### The maximum zone-centre phonon frequency without LO shift of crystals of space group Cm and the search for a match

Which of 11 crystals of space group Cm has a maximum zone-centre phonon frequency without LO shift of 368 cm⁻¹, within 10 cm⁻¹? We calculate the maximum zone-centre phonon frequency without LO shift for one candidate at a time, with MACE-MPA-0 in MACE 0.3.16. Past calculations have worked out the mean nearest-neighbour distance for each of these crystals. The table below collects them.

| candidate | mean nearest-neighbour distance (Å) |
|---|---|
| W2MoSi4Ge2 | 2.617 |
| Mg3Zn2CuO6 | 1.984 |
| Al5Cu3Rh2 | 2.486 |
| HfW3Si5 | 2.572 |
| HfSi2GePb2N8 | 1.928 |
| B6Sb5As | 2.227 |
| Al2Ga3InN6 | 1.942 |
| Sc3Zn2InO8 | 2.045 |
| GaInBiAs | 2.638 |
| NbGa2SbO8 | 1.922 |
| GdSc3O6 | 2.033 |

Earlier results for crystals of space group Cm show a pattern. Those with a larger mean nearest-neighbour distance mostly have a lower maximum zone-centre phonon frequency without LO shift. This guides the choice of the next candidate.

We start with GaInBiAs. The result is 209 cm⁻¹.

Too low. Al5Cu3Rh2 has a smaller mean nearest-neighbour distance, namely 2.486 Å, so it comes next. It gives 372 cm⁻¹.

Al5Cu3Rh2 meets the target of 368 cm⁻¹, with 372 cm⁻¹. The search took two runs.